At which biaxial strain in the (0001) plane does the band gap of HfSeS (P3m1) reach 1.576 eV, within 0.020 eV? Calculations with G0W0@PBE in ABINIT 10.8.3 answer this. Prior to these runs, each structure was relaxed with PBE+D3(BJ). The calculations are limited to -1, 0, +1 and +2 %.

The run at 0 % comes first and gives 1.292 eV. That is too low, and one run does not show which way to go, so a second run follows at +2 %. It gives 1.564 eV. The target, 1.576 eV, is met within tolerance, and the search ends.